This section seeks the biaxial strain in the (100) plane that brings the in-plane stress of YCuSe2 (P2_1/c) to 2.102 GPa within 0.400 GPa, using a series of PBEsol calculations in GPAW 26.7.0. The set of settings at which calculations were possible is limited to -3, -1.5, +1.5 and +3 %.

At −3 %, the initial run yields −4.589 GPa. Given that the present result is too low, and given that more stretching needs more tensile stress, the appropriate next setting is +1.5 %. It gives 1.860 GPa. The result is therefore within the tolerance, and the search concludes.